# Finding a target density among crystals that contain tellurium

Among 11 crystals that contain tellurium, I searched for the one whose density is 8.2 g/cm³, with a tolerance of 0.1 g/cm³. I calculated the density for each candidate in turn using SevenNet-l3i5+D3(BJ) in SevenNet 0.13.0. For every candidate the mean atomic mass was known beforehand, as shown in the table.

```
candidate    structure  mean atomic mass (u)
Mo4Te3SeS4          Cm                 81.15
ZnCdTeSe          Pmm2                 96.09
Bi8Te9            R-3m                165.90
Al2Ga6TeSe7       P3m1                 72.04
Bi4Te4SO          P2/m                139.44
Ga2TeSe2            P1                 85.00
Ga2TeSe          P-6m2                 86.50
As2Te2S            R3m                 87.42
WTeS            P6_3mc                114.50
Sc2Te3            R-3m                 94.54
Mg4ZnCdTe6          Cm                 86.72
```

Earlier results for crystals that contain tellurium show that those with a higher mean atomic mass mostly have a higher density. I used this to guide my choice. I started with Mg4ZnCdTe6, which gave 4.4 g/cm³. To bring the result up, I went to Bi8Te9, which has a higher mean atomic mass (165.90 u). Its result was 8.2 g/cm³. I took this crystal as the answer, having made two runs.